Which of 11 crystals that contain antimony has a maximum zone-centre phonon frequency without LO shift of 128 cm⁻¹, within 20 cm⁻¹? We calculate the maximum zone-centre phonon frequency without LO shift one candidate at a time with r2SCAN in the unnamed plane-wave code. Earlier calculations give the mean nearest-neighbour distance of each candidate:

| candidate | structure | mean nearest-neighbour distance (Å) |
|---|---|---|
| B5SbAs3P | R3m | 2.054 |
| Al6SbAs3P2 | P3m1 | 2.438 |
| NbSbO4 | Cmmm | 2.032 |
| GaInSb2 | C2/m | 2.915 |
| AlGaIn2Sb4 | R3m | 2.709 |
| In5SbAs3P | R3m | 2.637 |
| CoSbO3 | P4mm | 1.938 |
| MoSb | WC type | 2.728 |
| InSb2BrO4 | P4/mmm | 2.325 |
| RbSbF6 | R-3 | 2.028 |
| In5Sb3As2 | Imm2 | 2.709 |

Among crystals that contain antimony, a larger mean nearest-neighbour distance has mostly gone with a lower maximum zone-centre phonon frequency without LO shift in earlier results, and this guides the search.

RbSbF6 is tried first, with a maximum zone-centre phonon frequency without LO shift of 638 cm⁻¹. To lower the result, the next candidate has a larger mean nearest-neighbour distance: MoSb at 2.728 Å, yielding 249 cm⁻¹. Too high. A larger mean nearest-neighbour distance is needed, so GaInSb2 (mean nearest-neighbour distance 2.915 Å) is calculated, giving 138 cm⁻¹. The search stops here: this is the crystal sought.